A crystal with the wanted shear modulus among crystals that contain bismuth

Goal: find which of 12 crystals that contain bismuth has a shear modulus of 14 GPa, within 1 GPa. Candidates are calculated one at a time with PET-OMAD-S in UPET. Earlier calculations give the following volume per atom for the candidates:

```
candidate      structure  volume per atom (Å³)
Ba4BiSb           P4/mmm                  42.2
AlBiO3               R3c                  11.0
LuScBiSb             R3m                  26.9
Li3Bi           P6_3/mmc                  20.6
GaBi            wurtzite                  31.6
Sr4Hf4Pb4BiAs         P1                  28.1
AlInBiAs            Pmm2                  29.8
Ga6BiSb5           P-4m2                  29.0
Re3Bi2S3           P-62m                  19.0
Ta2Nb2Bi3As           C2                  21.1
Y5Bi3           P6_3/mcm                  28.1
AgBiS2              R-3m                  21.2
```

The choice is guided by earlier results for crystals that contain bismuth: there, a larger volume per atom mostly means a lower shear modulus.

The first calculation, for Re3Bi2S3, gives 40 GPa. Above target. The next candidate, AlInBiAs, has a larger volume per atom of 29.8 Å³ and gives 19 GPa. A linear estimate from the last two results places the target near a volume per atom of 32.4 Å³. The closest remaining candidate is GaBi, at 31.6 Å³, which gives 17 GPa. Too high. We move to a larger volume per atom and take Ba4BiSb (42.2 Å³), which gives 14 GPa. The target of 14 GPa is met, and the search ends with this crystal.